**Finding the biaxial strain in the (100) plane that gives TiTa (P4/nmm) a chosen in-plane stress**

For TiTa (P4/nmm), we search for the biaxial strain in the (100) plane that brings the in-plane stress to -3.47 GPa, accepting any result within 0.40 GPa. All runs use EAM in LAMMPS 22 Jul 2025. Runs are available at -3, -1.5, +1.5 and +3 % and at no other settings.

Starting at -1.5 %, we get a result of -1.80 GPa. The value obtained so far is too high. Since more stretching needs more tensile stress, the next run uses -3 %, which gives -3.43 GPa. That is within the tolerance, and the search stops here, after two runs in total.